We next determine the thickness of a film with (11-20) faces that gives LiGaS2 (P3m1) a band gap of 1.99 eV, within 0.10 eV, through a series of LDA calculations in SIESTA. We used structures that had previously been relaxed with PBEsol. Runs are available at 3.8, 7.6, 11.4 and 15.2 Å and at no other settings.

A first run at 3.8 Å returns 3.19 eV. Because the first run was already at a limit of the range and came out too high, the remaining choices all fall on one side. 11.4 Å was next in line and produced 1.52 eV. The results at 3.8 Å and 11.4 Å lie on either side of the target, so 7.6 Å, which lies between them, is the next setting to try. It gives 1.94 eV. That result lies within the tolerance, and no further runs were needed. The search took three runs in total.